One of 9 crystals that contain iodine is wanted whose minimum optical phonon frequency is 58.58 cm⁻¹ within 2.00 cm⁻¹. The minimum optical phonon frequency comes from PBEsol runs in the unnamed code, one crystal per run.

The candidates and their bulk moduli, as obtained in earlier calculations:

| candidate | structure | bulk modulus (GPa) |
|---|---|---|
| RbLuAsI | R3m | 28.88 |
| Na6CdI8 | Fm-3m | 14.24 |
| Th2BiIO2 | P4mm | 69.24 |
| K3I2Cl | P-3m1 | 13.75 |
| K2Na2I2O | I4/mmm | 17.61 |
| In4I2BrCl | Cm | 20.73 |
| TlAg2I3 | Cmcm | 17.14 |
| Th2AsIO2 | P4mm | 43.12 |
| Cs2HfI6 | Fm-3m | 10.92 |

Earlier results for crystals that contain iodine show that those with a higher bulk modulus mostly have a higher minimum optical phonon frequency. This guides the choice of candidates.

First run: TlAg2I3, giving 18.17 cm⁻¹. Since that is too low, Th2BiIO2, with a higher bulk modulus of 69.24 GPa, is next. Result: 74.00 cm⁻¹. Too high, so next comes a crystal with a lower bulk modulus: Th2AsIO2, at 43.12 GPa. It gives 69.69 cm⁻¹. The value exceeds the target, so the next candidate has a lower bulk modulus. RbLuAsI, at 28.88 GPa, gives 57.45 cm⁻¹. This is the crystal that was looked for. Total: four runs.